## CdPTe3 (C2/m): adjusting the biaxial strain in the (001) plane to obtain a set density

Using PBE+D3(BJ) in VASP, we searched for the biaxial strain in the (001) plane at which the density of CdPTe3 (C2/m) came to 5.97 g/cm³, within 0.02 g/cm³. For this question, the available settings were -4.5, -3, -1.5 and 0 %, and each run used one of these values.

A first run was made at 0 %. It gave 5.84 g/cm³.

At this point the value was too low. From physics, stretching a crystal usually lowers its density. Following this, -3 % was run next and gave 6.11 g/cm³.

A linear estimate from the last two runs put the target at about -1.4 %. The closest setting available was -1.5 %, and the run there gave 5.97 g/cm³.

This met the target of 5.97 g/cm³ within the tolerance, so the search was complete.